PBEsol calculations with GPAW locate the share of Ga replaced by In giving GaTe (single layer) a lattice parameter a of 4.1935 Å (tolerance 0.0200 Å). The accessible settings are restricted to 0, 33.3, 50, 83.3 and 100 %.

A first calculation at 100 % yields 4.2679 Å. An end setting was tried first, and its result exceeded the target. Settings on one side are left, so 50 % is run next, yielding 4.1566 Å.

With the target enclosed by 50 % and 100 %, the next run is at 83.3 %. The result is 4.2323 Å. The neighbouring settings 50 % and 83.3 % bracket the target of 4.1935 Å, but neither result is within tolerance. The closest is 50 %, with 4.1566 Å. Linear interpolation between the two reaches the target at about 66 %.